The task is to find the uniaxial strain along z at which BeTe (zinc blende) has a shortest interatomic distance of 2.427 Å, to within 0.002 Å. The calculations use PBE in the unnamed plane-wave code. We can only run the calculation at the following settings: -3, -1.5, -1, 0, +0.5, +1.5, +2 and +3 %.

We begin with 0 %, which gives 2.452 Å. The current value is too high, and since stretching a crystal usually moves its atoms apart, we choose -3 % for the next run. It yields 2.428 Å. This matches the target of 2.427 Å within the tolerance, so the search stops after two runs.